Among 12 crystals of space group R3, which one has a band gap equal to 2.38 eV, to within 0.20 eV? We answer this by calculating the band gap of candidates in turn, using PBEsol in GPAW. All geometries were taken from earlier relaxations with PBE.

The mean atomic mass of each candidate is already known and is given in the table below.

```
candidate   mean atomic mass (u)
ScAl2BiO6                   40.4
Fe2SnPbO6                   53.4
HfCd2SnO6                   61.8
AlGa2N3                     34.7
GaIn2BiSe6                  98.2
KNaSb2O6                    40.2
Li2NbSbS6                   42.1
Y3AlO6                      39.0
FeCu3Si4                    44.9
Fe4Co3                      57.2
BaScAlB2O7                  28.6
Si3Sn                       50.7
```

For crystals of space group R3, earlier results indicate that the band gap is mostly smaller where the mean atomic mass is higher. We let this steer the search. For the first candidate, BaScAlB2O7, we obtain a band gap of 4.53 eV. Too high, so a higher mean atomic mass is wanted. We take Fe2SnPbO6 (53.4 u), which yields 0.43 eV. The straight line through the last pair of results reaches the target at a mean atomic mass of about 41.6 u. We therefore take Li2NbSbS6, whose mean atomic mass is 42.1 u, and find 0.15 eV. The value for Li2NbSbS6 lies further from the target than before. The mean atomic mass is evidently not all that counts, and we proceed. Since the value is too low, we choose AlGa2N3, with a lower mean atomic mass of 34.7 u, and obtain 2.45 eV. This crystal is therefore the one we wanted, found after four runs.